Which of 13 crystals of space group I4/mmm has a density of 9.563 g/cm³, within 0.500 g/cm³? The density is calculated for one candidate at a time, with PET-OMAD-S in UPET.

Known beforehand is the mean atomic mass of each candidate:

| candidate | mean atomic mass (u) |
|---|---|
| Al2Pd3 | 74.64 |
| Hf2NbC3 | 80.99 |
| BaZn2P2 | 66.01 |
| HfTa3C4 | 96.17 |
| Re2Si | 133.50 |
| Sr3Mo2O7 | 47.23 |
| TaAl2Ru | 84.00 |
| TaPd2 | 131.26 |
| HfPd2 | 130.44 |
| TiIr3 | 156.13 |
| Mg | 24.30 |
| Ca2ZnH6 | 16.84 |
| LaScSb | 101.88 |

The choice is guided by earlier results. In crystals of space group I4/mmm, a higher mean atomic mass mostly comes with a higher density.

1. The search begins with Mg. It gives 1.801 g/cm³.
2. That is too low. So a crystal with a higher mean atomic mass comes next: TaAl2Ru, whose mean atomic mass is 84.00 u. It gives 9.261 g/cm³.

It meets the tolerance. This crystal is the answer, found after two runs.